At which pressure does the elastic constant C12 of BeO (wurtzite) come to 137.0 GPa, to within 2.0 GPa? Calculations with PBEsol in Quantum ESPRESSO are used to find out. Settings other than 0, 3, 6 and 12 GPa cannot be run.

The first run, at 12 GPa, gives 168.9 GPa.

Run 1 was made at an extreme setting. Its result exceeds the target, which leaves the settings on one side as the only candidates. 6 GPa follows and yields 148.2 GPa.

A linear estimate from the last two points puts the target near 2.8 GPa. The run at 3 GPa, the closest available setting, gives 137.7 GPa.

The deviation from the target is within the tolerance, which ends the search.